**The minimum direct gap of films that contain barium and a search for a target value**

We have 8 films that contain barium to choose from. We want one with a minimum direct gap of 0.923 eV, give or take 0.080 eV. Each candidate is calculated in turn with PBE in Quantum ESPRESSO. The table below lists the mean nearest-neighbour distance for every candidate, taken from earlier calculations.

| candidate | crystal structure | film | mean nearest-neighbour distance (Å) |
|---|---|---|---|
| Ba2Sn(010) | Pnma | 11.4 Å | 3.4750 |
| BaAgO2(001) | – | 9 Å, Ba at the surface | 2.2087 |
| Ba4In2Te2S5(100) | P4/mbm | 8.5 Å | 2.7604 |
| Ba3Cd2As4(010) | C2/m | 4.7 Å | 2.8009 |
| Ba2ScTaS6(11-20) | R-3 | 10.6 Å | 2.5354 |
| Ba3SrBi2(100) | Immm | 10.6 Å | 3.5603 |
| BaCl2(110) | fluorite | 7.7 Å | 3.1245 |
| Ba2ZnMoO6(110) | Fm-3m | 5.8 Å | 2.0692 |

Earlier results for films that contain barium link the two properties the opposite way: a larger mean nearest-neighbour distance mostly comes with a smaller minimum direct gap. This holds for films that contain barium, and we use it to guide the choice. We start with Ba2ZnMoO6(110). The result is 2.275 eV. We are above the target. So we look for a larger mean nearest-neighbour distance. Ba2ScTaS6(11-20), at 2.5354 Å, gives 0.952 eV. The search is over after two runs: this crystal is the one we were looking for.